### A target formation energy among crystals that contain lanthanum

This section looks for a crystal among 11 crystals that contain lanthanum whose formation energy is -3.3735 eV/atom, within 0.1000 eV/atom. Candidates are calculated one after another with PBEsol in VASP 6.6.1. The table below lists the volume per atom of each candidate, taken from earlier calculations.

```
candidate       structure  volume per atom (Å³)
LaScO3               P2/m                 13.77
Li2La2Si2Pb        Cmc2_1                 22.46
LaSn2Pb            P4/mmm                 27.38
LaYTaNbO8              P2                 12.80
Li3LaMn2           P6/mmm                 18.68
LaPtSb       half-Heusler                 25.78
LaY5Al2O12             Cm                 13.21
La4Se3S             Pm-3m                 26.57
La3Al          Cu3Au type                 29.20
La2AlGaO6            I4/m                 11.21
La2MgGe2           P4/mbm                 25.15
```

For crystals that contain lanthanum, earlier results suggest that the formation energy is mostly higher where the volume per atom is larger. Candidates are chosen with this in mind.

First in line is LaSn2Pb, with a formation energy of -0.5923 eV/atom. Too high. The search turns to LaScO3, whose volume per atom of 13.77 Å³ is smaller, and finds -3.4498 eV/atom. Here the search is complete. This is the crystal that matches -3.3735 eV/atom.